We sought the pressure at which the density of HfRuSn2O6 (P4/mmm) reaches 8.10 g/cm³ within 0.03 g/cm³, using PBEsol calculations in VASP 6.6.1. Calculations are available only at the following settings: 0, 4, 8 and 16 GPa.

The first setting, 0 GPa, gives a value of 7.94 g/cm³. Because pressure raises the density, a value that is too low indicates on which side the target lies. The next run was therefore made at 4 GPa and yielded 8.10 g/cm³. At 4 GPa, the result of 8.10 g/cm³ lies within the tolerance, and the search ends after two runs.